Let's find which biaxial strain in the (0001) plane brings the mean nearest-neighbour distance of Ga2In2Se3S (P3m1) to 2.530 Å, within 0.001 Å. The calculations use PET-OMat-S+D3(BJ) in UPET 0.3.1. Runs exist for -1.5, -1, -0.5 and 0 %. Those are the only settings we can pick from.

So first we try −1 %. That gives 2.535 Å. The current value is too high. It is known that stretching a crystal usually moves its atoms apart. Following that, the next setting is −1.5 %, with a result of 2.530 Å. So the result falls within the tolerance, and the search is finished after two runs.